The aim is to find the pressure at which LiAl (Fd-3m) has a mean nearest-neighbour distance of 2.5922 Å, within 0.0070 Å. Method: r2SCAN in VASP 6.6.1. Calculations can be done at 0, 4, 8 and 12 GPa and at no other setting.

Starting at 0 GPa gives 2.7404 Å. 8 GPa comes next, because pressure usually brings the atoms closer together and the value so far is too high. It gives 2.6297 Å. A straight line through the two latest runs points to about 10.7 GPa. The run at 12 GPa, closest to it, gives 2.5907 Å. Close enough to the target. Search finished after three runs.